Among 12 films with (100) faces, we look for an ionisation energy of 5.6 eV. Anything within 0.2 eV will do. The ionisation energy comes from PBEsol calculations in GPAW, done for one candidate after another. Before we start, here is the band gap of each candidate, taken from earlier calculations.

```
candidate       crystal structure                    film  band gap (eV)
Si3Ge(100)                   Fmm2         9.7 Å, H-capped           0.90
Te8Se(100)                     C2                   3.7 Å           1.01
TiO2(100)                  rutile                   9.2 Å           2.42
BaSrHf2O6(100)              I-42m                   8.7 Å           3.57
Y2Sc3N5(100)                    –  10 Å, Y at the surface           0.30
Si2Ge(100)                   Imm2         7.8 Å, H-capped           1.10
ZrTiO4(100)                Pmn2_1                   3.9 Å           4.22
ZrO2(100)                       –  9 Å, Zr at the surface           3.02
K3AuGe4(100)                 Pmmn                   6.6 Å           0.80
AlBN2(100)                 Pmn2_1                  12.7 Å           2.82
Pb4TeSe2S(100)             I4/mmm                   9.2 Å           0.38
SnSiO4(100)               P-42_1m                   4.5 Å           2.63
```

For films with (100) faces, past results show a trend. When the band gap is larger, the ionisation energy is mostly higher as well. We let this guide the search.

Candidate one is Y2Sc3N5(100), with a result of 3.1 eV. Since the value is too low, a crystal with a larger band gap is chosen next. This is TiO2(100), with 2.42 eV, and it gives 7.7 eV. Fit a straight line to the last two points. The target falls at a band gap of roughly 1.45 eV. We pick Si2Ge(100) (1.10 eV), the nearest one left. We get 4.6 eV. The search is over, and it found no match. Keep in mind what the rule told us. The wanted band gap lies between 1.10 eV and 2.42 eV. Every untried candidate falls outside this range. For reference, Si2Ge(100) gave the closest result, 4.6 eV.